The aim is to find the thickness of a film with (10-10) faces at which the minimum direct gap of GaAs (wurtzite) reaches 1.18 eV, to within 0.02 eV. The minimum direct gap is calculated with r2SCAN in the unnamed code. Calculations are available only at the following settings: 7, 10.5, 14 and 17.5 Å.

The first run, at 14 Å, gives 1.26 eV. This is too high, and one run does not show which way to move, so a second run is made at 7 Å. It gives 1.56 eV.

This is further from the target than before, so 17.5 Å, in the opposite direction, is tried next. It gives 1.18 eV. As this falls within the tolerance, the search is complete.